# Finding the strain along [010] under uniaxial stress at which TiO2 (C2/m) reaches a target band gap

Calculations with PBE in Quantum ESPRESSO 7.5 are used to find the strain along [010] under uniaxial stress at which the band gap of TiO2 (C2/m) equals 2.80 eV to within 0.01 eV. Only the settings -2, -1, 0, +1 and +2 % were available for the runs.

The first run, at 0 %, gives 2.75 eV. This is too low, and a single run does not show which way to go, so a second run is made at +1 %. It gives 2.70 eV. A straight line through the last two runs reaches the target at about -1.0 %. The nearest available setting is -1 %, and it gives 2.79 eV. This is within the tolerance, so the search ends here.